Finding the biaxial strain in the (0001) plane that gives Al2AsP (P3m1) a chosen mean nearest-neighbour distance

The aim here is to find the biaxial strain in the (0001) plane at which the mean nearest-neighbour distance of Al2AsP (P3m1) comes to 2.4132 Å, within 0.0020 Å. Each step is a PET-MAD-S 1.6 calculation run in UPET 0.3.1. Calculations are available only at 0, +1.2, +2.4 and +3.6 %, so the answer has to be one of these settings.

We begin at 0 % and obtain 2.4007 Å. At present the result is too low. We know that stretching a crystal usually moves its atoms apart, and this points towards +2.4 %. That setting gives 2.4235 Å.

The linear estimate from the last two runs is about +1.3 %. The nearest setting we can use is +1.2 %, giving 2.4120 Å. The result is therefore acceptable and no further runs are needed.